### Choosing the share of Na replaced by Li at which Na4AgBr2Cl3 (Immm) attains a required volume per atom

This section looks for the share of Na replaced by Li at which the volume per atom of Na4AgBr2Cl3 (Immm) comes to 19.1 Å³ (to within 0.2 Å³). The calculations use PBEsol in SIESTA 5.4.2. Calculations can be run only at the following settings: 0, 25, 50, 75 and 100 %.

The search starts at 75 %. The result there is 20.2 Å³. The value is too high. A single run cannot tell us in which direction to move, so we try 25 % next, which gives 22.2 Å³.

The direction was wrong, so we try 100 %, on the opposite side. The result is 19.0 Å³. The result falls within the tolerance, so no further runs are needed. In all, three runs were made.

Taken together, the runs form the table below, arranged in the order in which they were made.

| share replaced (%) | volume per atom (Å³) |
|---|---|
| 75 | 20.2 |
| 25 | 22.2 |
| 100 | 19.0 |